### Locating a target value of band gap among crystals that contain scandium

Which of 14 crystals that contain scandium has a band gap of 1.807 eV within 0.200 eV? To answer this, candidates were calculated one after another using PBE as implemented in GPAW 26.7.0. For reference, the values of formation energy obtained in earlier calculations are summarised below for all candidates.

| candidate | structure | formation energy (eV/atom) |
|---|---|---|
| Sc2AgAu | Heusler | -0.5772 |
| ScAl2InN4 | Cmmm | -0.7533 |
| NaScSn2O6 | C2/m | -2.0067 |
| Y2ScAlO6 | P4/mmm | -3.0772 |
| ScAgSe2 | R-3m | -1.0447 |
| ScBiO3 | R3m | -2.3266 |
| LuScO3 | P3m1 | -3.4033 |
| ScTaPb2S6 | Fm-3m | -0.8006 |
| Sc3InN4 | P2_1/m | -1.3264 |
| ScAl2GaO6 | R3 | -2.7734 |
| ScTiN2 | Pmmn | -1.8073 |
| Sc2SiGeO7 | Cm | -2.8034 |
| ScNiAu2O4 | P-3m1 | -1.3233 |
| Sc2Ru2SiGe | Pmn2_1 | -0.7925 |

Earlier results for crystals that contain scandium show that those with a higher formation energy mostly have a smaller band gap, and this trend was used to guide the choice of candidates.

1. For ScTaPb2S6, taken first, the result is 0.181 eV.
2. The value lies below the target. The next candidate, ScTiN2, has a lower formation energy of -1.8073 eV/atom and yields 0.000 eV.
3. The calculation for ScTiN2 runs counter to the rule of thumb, indicating that factors other than the formation energy also play a role. As the result falls short of the target, we turned to Sc2SiGeO7, whose formation energy is lower (-2.8034 eV/atom). The calculated value is 4.372 eV.
4. The last two results, connected by a straight line, point to a formation energy of around -2.2190 eV/atom. Of those remaining, ScBiO3 lies nearest at -2.3266 eV/atom and yields 2.860 eV.
5. From the last two results, a linear estimate gives a formation energy of approximately -1.9945 eV/atom. Among the candidates not yet calculated, NaScSn2O6 (-2.0067 eV/atom) is nearest, and its value is 1.940 eV.

At 1.940 eV, NaScSn2O6 fulfils the target of 1.807 eV, and the search ends after five runs.